**Matching a required maximum zone-centre phonon frequency without LO shift within a set of crystals that contain sulfur**

The objective was a maximum zone-centre phonon frequency without LO shift of 281.15 cm⁻¹, within 7.00 cm⁻¹, from one of 9 crystals that contain sulfur. Candidates were calculated one after another in VASP with PBE+D3(BJ).

Previously calculated volumes per atom of the candidates are listed below.

```
candidate	structure	volume per atom (Å³)
Mo3SnS8	P-6m2	18.342
HfSeS	P2/m	22.942
W2TeS3	Pmc2_1	19.245
LiBS2	R3m	14.636
Hf3SeS5	P3m1	21.962
Sn4Se5S3	Cm	24.650
Cu2WS4	P-42m	20.938
Mo4Se3S5	P3m1	18.144
BiSI	Pnma	29.860
```

Among crystals that contain sulfur, earlier data showed volume per atom and maximum zone-centre phonon frequency without LO shift mostly moving in opposite directions: a larger volume per atom usually meant a lower maximum zone-centre phonon frequency without LO shift. Candidates were picked accordingly.

The initial candidate, HfSeS, yielded a maximum zone-centre phonon frequency without LO shift of 310.42 cm⁻¹.

With the result too high, the search moved to a larger volume per atom: Sn4Se5S3 (24.650 Å³), which gave 294.92 cm⁻¹.

The value was above the target. BiSI followed, with a larger volume per atom of 29.860 Å³, and yielded 281.17 cm⁻¹.

This crystal matched the requirement, and the search ended after three runs.